The question is at which pressure the mean nearest-neighbour distance of Bi2S2O (P4/nmm) reaches 2.4755 Å, within 0.0020 Å. Calculations with HSE06+D3 in VASP 6.6.1 are used to answer it. No settings other than 0, 2, 4 and 8 GPa could be computed in this series.

At 0 GPa, the result was 2.4877 Å.

The present result is too high, and because pressure usually brings the atoms closer together, the appropriate side of the range is clear. The next run, at 4 GPa, returned 2.4634 Å.

According to a linear estimate based on the last two runs, the target lies at about 2.0 GPa. The nearest possible setting is 2 GPa, and it gave 2.4750 Å.

This result falls within the accepted tolerance around the target of 2.4755 Å. No further setting was tested.